Choice of biaxial strain in the (10-10) plane for a target density in Ge (P6_3/mmc)

I ask at which biaxial strain in the (10-10) plane the density of Ge (P6_3/mmc) reaches 5.359 g/cm³, within 0.010 g/cm³, and answer it with LDA calculations in SIESTA 5.4.2. Calculations can be done at -2.4, -1.6, -0.8 and 0 % and at no other settings.

A first calculation at 0 % yields 5.299 g/cm³.

So far the result is too low. It is known that stretching a crystal usually lowers its density. This points me to -1.6 %, and that run gives 5.433 g/cm³.

The linear estimate through the last two points is -0.72 %. Taking the nearest available setting, -0.8 %, I obtain 5.365 g/cm³.

This result lies close enough to 5.359 g/cm³, and the search ends after three runs.